At what strain along [11-20] under uniaxial stress does the Fermi velocity of Si2GeC (R3m) reach 6.085 ×10⁵ m/s, within 0.040 ×10⁵ m/s? This is determined by calculations with PBE in GPAW. Only the settings -0.75, 0, +0.75 and +1.5 % are available for runs.

The initial run at 0 % gives a value of 6.315 ×10⁵ m/s. As the value is above the target and one run cannot show the direction, the next run is at +0.75 %. The result is 6.058 ×10⁵ m/s. The target is 6.085 ×10⁵ m/s, and this result falls within the tolerance. The search ends after two runs. For exactly 6.085 ×10⁵ m/s, interpolation between the runs gives a setting of about +0.671 %.